This search seeks the biaxial strain in the (0001) plane for which the density of YAlGaInO6 (R3) equals 5.916 g/cm³ within 0.007 g/cm³. All runs are PET-OMat-S calculations in UPET 0.3.1. Only the settings -0.5, 0, +0.5 and +1 % are available for calculation.

At 0 %, the first run yields 5.937 g/cm³.

The last result was too high. The relevant physical fact is that stretching a crystal usually lowers its density. Accordingly, +1 % was chosen next. This run gave 5.865 g/cm³.

A linear estimate from the last two runs places the target near +0.29 %. The run at +0.5 %, the nearest available setting, gives 5.900 g/cm³.

The search ends without a setting that meets the tolerance. The two neighbouring settings 0 % and +0.5 % bracket the target of 5.916 g/cm³. Their results both lie outside the tolerance. The closest result is 5.900 g/cm³, obtained with +0.5 %. Interpolating linearly between them gives about +0.28 %.